For SiGe2P3 (single layer), the biaxial strain in its plane was sought at which the ionisation energy equalled 6.064 eV to within 0.004 eV. The ionisation energy was calculated with HSE06@PBE using GPAW. The calculations used structures that had previously been relaxed with PBE. The calculations were restricted to 0, +1.5, +3 and +4.5 %, and no other settings were available.

At 0 %, the initial calculation yielded 6.071 eV. Because the opening run sat at an extreme of the range and its result exceeded the target, the search continued from the one side left open. Setting +3 % was tried next and yielded 5.999 eV.

The results at 0 % and +3 % bracketed the target. A run at +1.5 %, which lay between them, gave 6.062 eV. The value was within the tolerance, so the search concluded after three runs.